Runs with PBE in Quantum ESPRESSO 7.5 are used to find the strain along [100] under uniaxial stress at which SiGe3O8 (Immm) reaches a volume per atom of 9.23 Å³. A deviation of up to 0.01 Å³ is accepted. We can run at -3.6, -2.4, -1.2 and 0 %. No other settings are possible.

A run at 0 % comes first. It gives 9.32 Å³. The value so far is too high. We know that stretching a crystal usually gives it more volume. This points to -2.4 % as the next setting. It gives 9.26 Å³. A straight line through the last two runs reaches the target at about -3.6 %. The nearest available setting is -3.6 %. It gives 9.23 Å³. This falls within the tolerance of the target value, 9.23 Å³. The search ends after three runs.

The runs appear below in the order in which they were carried out.

```
strain (%)  volume per atom (Å³)
0                           9.32
-2.4                        9.26
-3.6                        9.23
```